## Searching crystals of two elements for a chosen bulk modulus

Among 14 crystals of two elements, we look for one whose bulk modulus is 105 GPa, give or take 10 GPa, using LDA in Quantum ESPRESSO to calculate one candidate after another.

From earlier calculations, the formation energy of each candidate is already known:

| candidate | structure | formation energy (eV/atom) |
|---|---|---|
| AlAs | wurtzite | -0.464 |
| Li2Y | cubic Laves | 0.119 |
| TiN | rock salt | -2.196 |
| BN | R3m | -1.532 |
| YAg2 | cubic Laves | -0.228 |
| WN | WC type | -0.510 |
| MgO | rock salt | -3.081 |
| NaF | P6_3/mmc | -2.805 |
| InN | zinc blende | -0.196 |
| AlIr | CsCl type | -0.951 |
| TiSi | Cmmm | -0.631 |
| SiO2 | rutile | -3.151 |
| TeSe5 | C2 | -0.001 |
| HfAu2 | I4/mmm | -0.650 |

Within crystals of two elements, earlier results link a higher formation energy to a lower bulk modulus in most cases. That link steers the choice.

The search starts with SiO2, whose bulk modulus turns out to be 313 GPa. Since the result is too high, the search turns to AlIr, whose formation energy is higher at -0.951 eV/atom. Its result is 261 GPa. The value is above the target, so the next choice is Li2Y, with a higher formation energy of 0.119 eV/atom, and it gives 27 GPa. A straight line through the last two results puts the target at a formation energy of about -0.238 eV/atom. Of the crystals left, YAg2 comes nearest, at -0.228 eV/atom, and gives 100 GPa. The value lies within the tolerance, which makes this crystal the answer to the search.